Calculations with LDA in FLEUR MaX-R8.1 were run for WS2 (R3m) to find the number of layers giving a minimum direct gap of 1.90 eV, within 0.01 eV. The geometries came from an earlier relaxation with PBE+D3(BJ). Runs were limited to 1, 2, 3 and 4 layers, and the answer was sought among these settings only.

At 3 layers, the first calculation gave 1.73 eV. This came out too low, but one run alone did not show the direction, so a second run followed at 4 layers, giving 1.65 eV. Since the last step had moved away from the target, the next run was at 2 layers, on the opposite side. The result was 1.82 eV. The result improved but still missed the target, so the search moved further, to 1 layer, giving 1.90 eV. With this result inside the tolerance, the search was complete after four runs.